For FeCoNi5Pt (P4/mmm), the aim is a uniaxial stress of -2.51 GPa, within 0.40 GPa, and the strain along [110] under uniaxial stress needed for it is sought through calculations with EAM in LAMMPS 22 Jul 2025. Runs could be performed at -2.4, -1.2, +1.2 and +2.4 % and at no other settings.

At +2.4 %, the first run yields 3.10 GPa. Here the value was too high, and more stretching needs more tensile stress. The next setting chosen on that basis was -1.2 %, giving -2.25 GPa. That result is within the tolerance, and no further runs were needed.